Target density of YSc4GaN6 (P2/m) by varying the strain along [100] under uniaxial stress

Question: which strain along [100] under uniaxial stress gives YSc4GaN6 (P2/m) a density of 4.849 g/cm³, to within 0.006 g/cm³? Runs with SevenNet at the SevenNet-l3i5 level settle it. The calculations are limited to 0, +1.5, +3 and +4.5 %.

Starting at +1.5 %, we obtain 4.895 g/cm³.
Because stretching a crystal usually lowers its density, a result that is too high points to +4.5 %. That run gives 4.809 g/cm³.
A straight line through the last two runs reaches the target near +3.1 %. The nearest available setting, +3 %, gives 4.852 g/cm³.
That matches 4.849 g/cm³ within tolerance, so the search stops here, after three runs.